We are given 10 crystals that contain tellurium. We look for one whose band gap equals 1.88 eV to within 0.07 eV. Each candidate is calculated separately with LDA in CP2K. Each candidate's mean atomic mass is given below. These values are known before the search begins.

```json
[
  {"candidate": "Ga2TeS2", "structure": "I4_1md", "mean atomic mass (u)": 66.23},
  {"candidate": "GePbTeC", "structure": "R3m", "mean atomic mass (u)": 104.86},
  {"candidate": "As2Te2S", "structure": "R3m", "mean atomic mass (u)": 87.42},
  {"candidate": "CsKTe", "structure": "half-Heusler", "mean atomic mass (u)": 99.87},
  {"candidate": "Mg2ZnCd2Te5", "structure": "R3m", "mean atomic mass (u)": 97.68},
  {"candidate": "Ge2BiSbTe2Se3", "structure": "Cm", "mean atomic mass (u)": 107.57},
  {"candidate": "Zr3Te2S", "structure": "R32", "mean atomic mass (u)": 93.49},
  {"candidate": "HgGeTeSe", "structure": "P4/mmm", "mean atomic mass (u)": 119.95},
  {"candidate": "Zn4TeSe3", "structure": "P3m1", "mean atomic mass (u)": 78.25},
  {"candidate": "Ge3Sb2Te3Se3", "structure": "C2/m", "mean atomic mass (u)": 98.28}
]
```

For crystals that contain tellurium, earlier results link the mean atomic mass to the band gap. A higher mean atomic mass mostly comes with a smaller band gap. The search follows this trend.

A first calculation for Ge2BiSbTe2Se3 yields a band gap of 0.00 eV. This is too low. So we choose a crystal with a lower mean atomic mass: Ga2TeS2, with 66.23 u. It gives 1.87 eV. This lies within the tolerance. The search therefore stops at this crystal.